### Looking through crystals of space group Cc for the right minimum direct gap

The question was which of 11 crystals of space group Cc had a minimum direct gap of 1.57 eV, within 0.20 eV. We calculated the minimum direct gap one candidate at a time, with r2SCAN in GPAW. Earlier calculations had already given us the formation energy of all the candidates. They are listed here.

| candidate | formation energy (eV/atom) |
|---|---|
| SiGeO4 | -2.2924 |
| AgHgBiS3 | -0.2950 |
| GeO2 | -1.6962 |
| GaIn2Sb3 | -0.2316 |
| TiSiN2O | -1.8442 |
| SiGeSnS6 | -0.5086 |
| AlCuSeS | -0.8681 |
| SiGeSnSe6 | -0.3627 |
| AlAgSeS | -0.8292 |
| SiO2 | -2.9251 |
| Mg2VInO6 | -2.4193 |

Earlier results for crystals of space group Cc showed that those with a higher formation energy mostly had a smaller minimum direct gap. We used that to guide the choice.

First up was SiO2. Its minimum direct gap was 6.37 eV.

To bring the value down, the next pick had a higher formation energy. It was SiGeSnSe6, whose formation energy was -0.3627 eV/atom, and the result was 1.66 eV.

That matched the target of 1.57 eV, and the search ended after two runs.